Exercise: the strain along [100] under uniaxial stress that gives TaWMo2S8 (Pmm2) a chosen volume per atom

Find the strain along [100] under uniaxial stress at which TaWMo2S8 (Pmm2) has a volume per atom of 17.890 Å³, within 0.020 Å³. The runs use PBE+D3(BJ) in VASP 6.6.1. We may compute the crystal at 0, +1.2, +2.4 and +3.6 % and at no other setting.

The first run, at 0 %, gives 17.618 Å³.

With the value too low and given that stretching a crystal usually gives it more volume, the search moves to +1.2 %. Result: 17.756 Å³.

The last two runs, joined by a straight line, meet the target at about +2.4 %. At +2.4 %, the nearest setting, the result is 17.891 Å³.

This is within the tolerance, and the search stops here, after three runs.